At which biaxial strain in its plane does the maximum zone-centre phonon frequency without LO shift of GaSe (single layer) attain 309.29 cm⁻¹, within a tolerance of 0.50 cm⁻¹? This question is addressed by PBEsol calculations in GPAW. The available runs are restricted to settings of -0.8, 0, +0.8 and +1.6 %.

The search starts at 0 % and returns 312.48 cm⁻¹. This value is too high, and since a single run does not indicate the direction of change, a second run is made at +0.8 %. It gives 309.24 cm⁻¹. The value thus meets the target of 309.29 cm⁻¹ within the stated tolerance, and the search ends here after two runs.